Films that contain carbon: a search by surface energy

The task is to find, among 11 films that contain carbon, a crystal whose surface energy is 0.782 J/m² within 0.100 J/m². I run r2SCAN+D3(BJ) in the unnamed plane-wave code for one candidate after another.

Here is the mean nearest-neighbour distance of each candidate, as known from previous calculations.

| candidate | crystal structure | film | mean nearest-neighbour distance (Å) |
|---|---|---|---|
| CO2(001) | P4_12_12 | 4.2 Å | 1.29 |
| Ag2CO3(001) | P2_1/m | 4.9 Å | 1.55 |
| RbSrCO3F(11-20) | P-6m2 | 13.2 Å | 1.84 |
| HfTaNbC3(010) | Imm2 | 9.0 Å | 2.17 |
| TaNbC2(110) | P4/mmm | 6.7 Å | 2.16 |
| Mg3RuC4(100) | Immm | 5.1 Å | 1.78 |
| CdCN2(11-20) | R-3m | 5.3 Å | 1.47 |
| ZnCN2(110) | I-42d | 15.5 Å | 1.40 |
| SiC(100) | C2/m | 5.0 Å | 1.68 |
| TaC(110) | rock salt | 14.1 Å | 2.17 |
| TiV2C2(11-20) | R-3m | 5.9 Å | 1.95 |

In earlier results for films that contain carbon, the mean nearest-neighbour distance and the surface energy mostly rise together: a larger mean nearest-neighbour distance usually means a higher surface energy. I let this guide the search. For TiV2C2(11-20), the first candidate, I get a surface energy of 3.926 J/m². Since the value is too high, I move to CO2(001), whose mean nearest-neighbour distance is smaller at 1.29 Å. The result is -0.514 J/m². From a linear estimate through the last two results, I expect the target near a mean nearest-neighbour distance of 1.48 Å. The closest remaining candidate is CdCN2(11-20), at 1.47 Å. It yields 0.722 J/m². This is the crystal I was after, which ends the search.